Among 14 crystals of space group C2/m, we look for one with a band gap of 4.10 eV, to within 0.20 eV. Calculations use GLLB-SC in GPAW, one candidate per run. All structures used here come from a prior relaxation with PBE.

The table below gives the known mean atomic mass of every candidate.

<table>
<tr><th>candidate</th><th>mean atomic mass (u)</th></tr>
<tr><td>Y6ScGaN8</td><td>47.51</td></tr>
<tr><td>ZrHfTi2O8</td><td>41.12</td></tr>
<tr><td>Si3Ge2</td><td>45.90</td></tr>
<tr><td>Y2Sc3N5</td><td>38.27</td></tr>
<tr><td>MgGeO3</td><td>28.99</td></tr>
<tr><td>Mg5ZnO6</td><td>23.57</td></tr>
<tr><td>Ge3Sn2Te5</td><td>109.33</td></tr>
<tr><td>Si3SnO8</td><td>27.58</td></tr>
<tr><td>Hf3SiO8</td><td>57.63</td></tr>
<tr><td>In2Si2O7</td><td>36.16</td></tr>
<tr><td>ZnSnO3</td><td>46.42</td></tr>
<tr><td>Mg3Sn2PbSe6</td><td>82.61</td></tr>
<tr><td>MgV2O6</td><td>24.69</td></tr>
<tr><td>Pb4TeS3</td><td>131.57</td></tr>
</table>

For crystals of space group C2/m, earlier results show that the band gap is mostly smaller where the mean atomic mass is higher. We let this guide the search.

Candidate one: MgGeO3. Result: 5.32 eV.

That result is too high, so a crystal with a higher mean atomic mass comes next: Y6ScGaN8, whose mean atomic mass is 47.51 u. It gives 1.85 eV.

The linear estimate from the last two results points to a mean atomic mass near 35.50 u. The nearest remaining crystal is In2Si2O7 (36.16 u), which gives 5.22 eV.

A straight line through the last two results puts the target at a mean atomic mass of about 39.93 u. Of the remaining candidates, ZrHfTi2O8 comes closest, with 41.12 u, and gives 4.17 eV.

The value is within the tolerance, so the search ends with this crystal after four runs.